**On locating a prescribed minimum direct gap among crystals that contain tantalum**

Among 12 crystals that contain tantalum, a crystal is sought whose minimum direct gap is 0.710 eV, to within 0.100 eV. For this purpose the minimum direct gap is calculated candidate by candidate with PBEsol using VASP. Values of the volume per atom are available from earlier calculations for all candidates and are summarised in the following table.

| candidate | volume per atom (Å³) |
|---|---|
| TaNb2PO10 (P-4) | 12.603 |
| TaAgS3 (R3c) | 19.591 |
| KLiTa2O6 (Pmm2) | 12.562 |
| RbTaO3 (cubic perovskite) | 13.068 |
| LiTaNbHO6 (R3) | 9.580 |
| TaTlO3 (Fd-3m) | 15.066 |
| Na2TaNbO6 (P4/m) | 11.896 |
| ScHf2TaO8 (I-4) | 10.740 |
| LaYTa2O8 (P2) | 12.847 |
| TaAgN2 (R-3m) | 12.334 |
| La3Y3TaNbSe14 (P1) | 25.367 |
| La2YTaO7 (Cmmm) | 14.433 |

Earlier results for crystals that contain tantalum show that those with a larger volume per atom mostly have a smaller minimum direct gap. This is used to guide the choice of candidates. The search begins with Na2TaNbO6, and its minimum direct gap is found to be 2.262 eV. A crystal with a larger volume per atom is needed because the last value is too high. The choice falls on TaAgS3 (volume per atom 19.591 Å³), which gives 0.880 eV. The value is too high. The next candidate is therefore La3Y3TaNbSe14, whose volume per atom is larger, at 25.367 Å³, and for which 0.695 eV is obtained. The result lies within the tolerance of the target, so this is the crystal that was looked for, and the search is concluded after three runs.